## Searching among crystals of three elements for a given transverse speed of sound

Our search covers 11 crystals of three elements. The target is a transverse speed of sound of 2.03 km/s with a tolerance of 0.09 km/s. Each step is one calculation with r2SCAN in VASP.

Before we begin, it helps to see what is known. Earlier calculations give the following volumes per atom for the candidates.

```
candidate                  volume per atom (Å³)
TaMoN2 (P-6m2)                            10.49
Pb4SeS3 (Pmmm)                            27.36
MgCdSe2 (R3m)                             27.52
Mg5Se4S (Immm)                            19.81
Ga6AsN5 (P31m)                            12.92
BaGeO3 (cubic perovskite)                 12.05
SrZrO3 (cubic perovskite)                 14.30
Al3As2P (I-4m2)                           22.04
In2HgTe4 (I-42m)                          36.06
LaTlS2 (R-3m)                             29.36
Ca3CdF8 (Pm-3m)                           13.42
```

We can make use of earlier results for crystals of three elements. In those, the volume per atom and the transverse speed of sound mostly move in opposite directions, so a larger volume per atom points to a lower transverse speed of sound. The search opens with In2HgTe4, whose transverse speed of sound turns out to be 1.51 km/s. The result falls short of the target. So we look for a smaller volume per atom and take LaTlS2, with 29.36 Å³. Its result is 1.98 km/s. That value is near enough to the target, and we stop here with this crystal.